# Controlling the volume per atom of Al2CdSe4 (I-4) with the biaxial strain in the (001) plane

Using SevenNet 0.13.0 with SevenNet-0+D3(BJ), we search for the biaxial strain in the (001) plane at which the volume per atom of Al2CdSe4 (I-4) equals 25.55 Å³ to within 0.03 Å³. Calculations can be run only at the settings -0.8, 0, +0.8 and +1.6 %.

The first run, at +0.8 %, gives 25.37 Å³.

The result is too low. Physics helps with the next choice here: stretching a crystal usually gives it more volume. Following this, we move to +1.6 %, which gives 25.54 Å³.

The result is within the tolerance of the target value, so no further runs are needed. In total the search took two runs.